### A crystal with a chosen Young's modulus, picked from crystals that contain oxygen

Among 10 crystals that contain oxygen, which one has a Young's modulus of 75.8 GPa, within 7.0 GPa? MACE-MPA-0 calculations in MACE are run for one candidate at a time.

The volume per atom of each candidate is known from earlier calculations. The table lists them.

\begin{tabular}{lrr}
\hline
candidate & structure & volume per atom (Å³) \\
\hline
Na2TaAsO6 & R-3 & 11.1 \\
Cu4SeSO10 & Cm & 13.0 \\
Ba2AlSbO6 & P4/mmm & 13.4 \\
TaCd2BiO6 & R-3 & 14.2 \\
Lu2O3 & P-3m1 & 12.7 \\
NbAlO4 & Pbcn & 10.5 \\
MgZnO2 & Pmc2\_1 & 12.2 \\
AlIn3Cu4O8 & P2/m & 13.3 \\
HfSiGeSnO8 & Imm2 & 10.7 \\
Eu2TeO & R-3m & 24.0 \\
\hline
\end{tabular}

For crystals that contain oxygen, earlier results indicate that the Young's modulus is mostly lower where the volume per atom is larger. The search uses this to decide which candidate to try. The search starts with Na2TaAsO6. The result is 146.1 GPa. This is too high. The next candidate is TaCd2BiO6, whose volume per atom is larger, at 14.2 Å³. It gives 142.7 GPa. The result is above the target. Eu2TeO has a larger volume per atom (24.0 Å³) and is tried next. It gives 58.6 GPa. The search ended without a match after three runs. The results so far and the search rule place the wanted volume per atom between 14.2 Å³ and 24.0 Å³. None of the untried candidates falls in that range. The closest result was that of Eu2TeO, with 58.6 GPa.